Searching among crystals of four elements for a chosen mean nearest-neighbour distance

Which of 12 crystals of four elements has a mean nearest-neighbour distance of 2.11 Å, within 0.04 Å? The mean nearest-neighbour distance is calculated with r2SCAN in VASP, one candidate at a time.

The mean atomic mass is already known for each candidate and is listed in the following table.

| candidate | structure | mean atomic mass (u) |
|---|---|---|
| RbNb4O5F | P4/mmm | 50.6 |
| Sr4WMoO8 | Cmmm | 54.2 |
| Ni2Pt2SiGe3 | Pm | 94.2 |
| NaLiY2Se4 | Cm | 65.5 |
| Mg2ZnGeO4 | P4/mmm | 31.3 |
| BaSrAs2O6 | Cm | 47.1 |
| Pb8Te3SeS4 | Pm | 140.5 |
| LuMg2TaO6 | P4/mmm | 50.1 |
| AlGa2In3P6 | Cm | 58.1 |
| ZrTi2Nb2N5 | R3m | 44.3 |
| CsZnAs3O6 | R3 | 47.2 |
| K2SnPbCl6 | P4/mmm | 61.7 |

Earlier results for crystals of four elements show that those with a higher mean atomic mass mostly also have a larger mean nearest-neighbour distance, and this guides the choice among the candidates.

For CsZnAs3O6, the first crystal examined, the result is 1.90 Å. The result falls short of the target, and the search turns to a higher mean atomic mass. The choice is K2SnPbCl6, at 61.7 u, which yields 3.00 Å. The target should lie near a mean atomic mass of 50.0 u, by a straight line through the last two results. LuMg2TaO6 has 50.1 u, the nearest value left. The calculation gives 2.11 Å. The result identifies this crystal as the one sought, which concludes the search.